For Ga2TeSe2 (I4_1md), the share of Se replaced by S is adjusted until the calculated band gap lies within 0.03 eV of 2.76 eV. All runs use DD-PBE0 in VASP. Crystal structures were relaxed beforehand with r2SCAN. Runs can be performed at 0, 50, 75 and 100 %, and at no other setting.

Starting at 75 %, the result is 2.93 eV. Result above target, direction unknown. Second run at 0 %: 2.61 eV. A straight line through the last two runs reaches the target at about 35 %. The nearest available setting is 50 %, which gives 2.78 eV. The result lies within the tolerance, so the search ends here.